The ionisation energy of films with (110) faces and the search for a wanted value

The aim of this search is to find which of 11 films with (110) faces has an ionisation energy of 4.620 eV, within 0.200 eV. The ionisation energy is calculated with HSE06@PBE in GPAW for one candidate at a time. All structures entering these calculations had previously been relaxed with PBEsol.

Earlier calculations give the band gap for each candidate, as shown in the following table.

| candidate | crystal structure | film | band gap (eV) |
|---|---|---|---|
| Mg2Si3GeN6(110) | – | 10 Å, Ge at the surface | 3.17 |
| SnPbSe2(110) | – | 9 Å, Sn at the surface | 1.35 |
| GeSnO4(110) | I4_1md | 6.9 Å | 3.31 |
| Cs2RbI3(110) | I4/mmm | 15.1 Å | 4.84 |
| Si(110) | C2/m | 10.2 Å, H-capped | 2.04 |
| ZrSiO4(110) | I4_1/amd | 7.0 Å | 6.22 |
| BAs(110) | zinc blende | 21.9 Å | 1.01 |
| ZrO2(110) | I4_1/amd | 5.7 Å | 5.80 |
| PbTe(110) | rock salt | 11.4 Å | 0.55 |
| CsSrCl3(110) | Cmcm | 4.1 Å | 5.46 |
| PbS(110) | rock salt | 8.3 Å | 1.93 |

The choice was guided by a trend seen in earlier results for films with (110) faces, namely that a larger band gap mostly comes with a higher ionisation energy.

As a starting point, ZrSiO4(110) is calculated, giving an ionisation energy of 9.059 eV. This is too high, so a crystal with a smaller band gap is tried next: PbTe(110), whose band gap is 0.55 eV. It gives 4.661 eV. This crystal therefore meets the target of 4.620 eV, and no further candidates need to be examined.